## Finding a target density of states near the Fermi level among crystals of space group P4/mmm

Using AM05 in Elk, the density of states near the Fermi level was calculated for one candidate at a time, to find which of 16 crystals of space group P4/mmm reaches 0.348 states/eV per atom, within 0.030 states/eV per atom. The crystal structures were relaxed beforehand with PBEsol, a different method from the one used for the values here. We already know the mean atomic mass for all candidates, as shown below.

| candidate | mean atomic mass (u) |
|---|---|
| Fe2CoNi | 57 |
| Hf2MnNi | 118 |
| TiNbC2 | 41 |
| WMo | 140 |
| TaW | 182 |
| NbW | 138 |
| Ti2NbMoN4 | 43 |
| HfGeN2 | 70 |
| Al2CoCu | 44 |
| PtWMo2 | 143 |
| ScHfCu2 | 88 |
| Ti2PtW | 119 |
| Sc2ZnSi | 46 |
| HfTiN2 | 64 |
| ZrHfN2 | 74 |
| NiRuGe2 | 76 |

Earlier results for crystals of space group P4/mmm show that those with a higher mean atomic mass mostly have a higher density of states near the Fermi level. This guides the choice of the next candidate.

1. First in line is HfTiN2. Its density of states near the Fermi level is 0.398 states/eV per atom.
2. Since the value is too high, the next candidate should have a lower mean atomic mass. That is Fe2CoNi, at 57 u, and it yields 1.073 states/eV per atom.
3. The result for Fe2CoNi moved away from the target, against the rule of thumb, so the mean atomic mass is not all that matters. The search continues. Since the value is too high, the next candidate should have a lower mean atomic mass. That is TiNbC2, at 41 u, and it yields 0.319 states/eV per atom.

That matches the target of 0.348 states/eV per atom, and the search ends with this crystal.